Calculations with LDA in SIESTA are used to identify, among 15 crystals that contain tantalum, a crystal with a mean nearest-neighbour distance of 2.4996 Å, within 0.0300 Å. Candidates are taken one at a time. For each candidate, the mean atomic mass is known in advance. The values are:

| candidate | mean atomic mass (u) |
|---|---|
| Ta3NbV2N6 (P3) | 68.5 |
| TaNb2Cr3C6 (P-6) | 49.6 |
| TaW2MoSi8 (P2/m) | 72.4 |
| TaTe2 (CdI2 type) | 145.4 |
| TaW (Amm2) | 182.4 |
| TiTaAl2 (Cmmm) | 70.7 |
| TaWO4 (Cmmm) | 71.5 |
| Ta3Al4Ni2 (C222) | 85.4 |
| TiTaRu2 (Heusler) | 107.7 |
| TiTaSi4 (Amm2) | 56.9 |
| TiTaNbN3 (C2/m) | 60.6 |
| TaAlIr2 (P4/mmm) | 148.1 |
| Ta2NbW3 (Amm2) | 167.7 |
| KTaO3 (R-3) | 53.6 |
| TaPd2 (Immm) | 131.3 |

Previous results for crystals that contain tantalum show mean atomic mass and mean nearest-neighbour distance rising together in most cases, those with a higher mean atomic mass having a larger mean nearest-neighbour distance. This was used to direct the search. The first calculation, for Ta2NbW3, yields a mean nearest-neighbour distance of 2.7188 Å. Since the result is too high, TaPd2 is chosen next for its lower mean atomic mass of 131.3 u. Its calculated value is 2.7397 Å. Contrary to the rule of thumb, TaPd2 gives a value further from the target. The mean atomic mass is therefore not the sole factor, and the search goes on. Since the result is too high, Ta3Al4Ni2 is chosen next for its lower mean atomic mass of 85.4 u. Its calculated value is 2.5227 Å. Its value lies within the tolerance, and it is thus the crystal sought.